This search varies the pressure for InBP2 (R3m). The target is a volume per atom of 16.729 Å³, give or take 0.060 Å³. The calculations use PBEsol in Quantum ESPRESSO. We can run at 0, 1.5, 3, 4.5 and 6 GPa. No other settings are possible.

The search begins with a run at 0 GPa, which gives 17.833 Å³. The value so far is too high. We know that pressure lowers the volume per atom. This points to 1.5 GPa as the next setting. It gives 17.512 Å³. A straight line through the two latest points suggests 5.2 GPa. Running at 4.5 GPa, as close as the settings allow, gives 16.915 Å³. A linear estimate from the last two runs points to about 5.4 GPa. We run at 6 GPa, the closest setting available. The result is 16.603 Å³. Between 4.5 GPa and 6 GPa the result passes the target of 16.729 Å³. Still, neither setting comes within the tolerance. We report 6 GPa, with 16.603 Å³, as the closest. The target would be reached at about 5.4 GPa on a straight line between them.